Searching crystals that contain aluminium for a given minimum direct gap

Our goal is to find, among 11 crystals that contain aluminium, a crystal with a minimum direct gap of 1.06 eV, to within 0.10 eV. The minimum direct gap is calculated with r2SCAN in VASP, one candidate at a time. The table below gives the mean atomic mass of each candidate, which we know in advance.

| candidate | structure | mean atomic mass (u) |
|---|---|---|
| Al3Ga3Sb4As2 | Pmm2 | 77.25 |
| YScAl2N4 | C2/m | 30.48 |
| ZrAlAu | half-Heusler | 105.06 |
| AlGa3In2N6 | P31m | 45.82 |
| Al4SbAs3 | Pmm2 | 56.81 |
| Al3As2P | I-4m2 | 43.63 |
| Al3Ga2In2Sb7 | I-4m2 | 93.03 |
| Sr2AlBiO6 | Fm-3m | 50.72 |
| Al4SeCN2 | I-42m | 28.37 |
| ScAl4Ga3N8 | Cm | 29.63 |
| KZr2AlO6 | Amm2 | 34.45 |

For crystals that contain aluminium, earlier results suggest that a higher mean atomic mass mostly goes with a smaller minimum direct gap. That tells us which candidate to try. Starting with YScAl2N4, the minimum direct gap is 2.11 eV. The result exceeds the target. The next choice, Al4SbAs3, has a higher mean atomic mass of 56.81 u and gives 1.20 eV. The result exceeds the target, so a higher mean atomic mass is needed. Al3Ga3Sb4As2 has 77.25 u and gives 0.69 eV. Let's take stock after three runs. Going by the results so far and the rule we used to steer the search, the crystal we want should have a mean atomic mass between 56.81 u and 77.25 u. None of the candidates we haven't tried yet falls in that window, so the search ends here without a match. The closest we got was Al4SbAs3, at 1.20 eV.